**Choice of the pressure for a wanted Grüneisen parameter in Ge (P6_3/mmc)**

For Ge (P6_3/mmc), a Grüneisen parameter of 0.461 is wanted, within 0.010. The pressure that gives it is found from PBEsol calculations in VASP. No settings other than 0, 1.5, 3 and 6 GPa can be used for the runs.

The first run is made at 3 GPa. It gives 0.580.

The value is too high. Which way to go cannot be told from one run. A second run at 6 GPa gives 0.467.

With this, the tolerance is met after two runs. No further runs are made.